## Selection by Young's modulus among crystals of space group P4/mmm

Which of 8 crystals of space group P4/mmm has a Young's modulus of 275 GPa, within 5 GPa? The Young's modulus is calculated with MACE-MPA-0+D3(BJ) in MACE 0.3.16, one candidate at a time.

Earlier calculations provide the formation energy of every candidate, listed below.

```
candidate      formation energy (eV/atom)
Ba2YNbO6                           -3.215
BaTiSO2                            -2.597
LaYAl2O6                           -3.516
BaTiAl2O6                          -2.762
Ca2ZrPbO6                          -2.492
TiPbSeO2                           -1.731
BaSr2Ti4PbO12                      -3.154
CsSnBr2Cl                          -1.572
```

Earlier results for crystals of space group P4/mmm show that a higher formation energy mostly goes with a lower Young's modulus. This guides the choice among the candidates. First candidate: CsSnBr2Cl, giving 27 GPa. Too low. Next is LaYAl2O6, whose formation energy is lower at -3.516 eV/atom, giving 319 GPa. A linear estimate from the last two results places the target near a formation energy of -3.223 eV/atom. The closest remaining candidate is Ba2YNbO6, at -3.215 eV/atom, giving 189 GPa. Formation energy of the wanted crystal, as inferred from the results and the search rule: between -3.516 eV/atom and -3.215 eV/atom. No untried candidate lies in this range, so the search stops here. The closest value, 319 GPa, belongs to LaYAl2O6.